For PbS (rock salt), we look for the share of S replaced by Se at which the density comes to 7.923 g/cm³, allowing a deviation of 0.030 g/cm³. Each run uses PET-OMat-S in UPET 0.3.1. Calculations are available only at the following settings: 0, 25, 50, 75 and 100 %.

At 50 %, the first result is 7.626 g/cm³. One run cannot show whether to increase or decrease the setting, and the value is too low. At 25 % we obtain 7.478 g/cm³. The value moved away from the target. Going to the other side, to 75 %, yields 7.778 g/cm³. A straight line through the last two runs reaches the target at about 99 %. The nearest available setting is 100 %, which gives 7.910 g/cm³. The search ends at 100 % with 7.910 g/cm³, after four runs.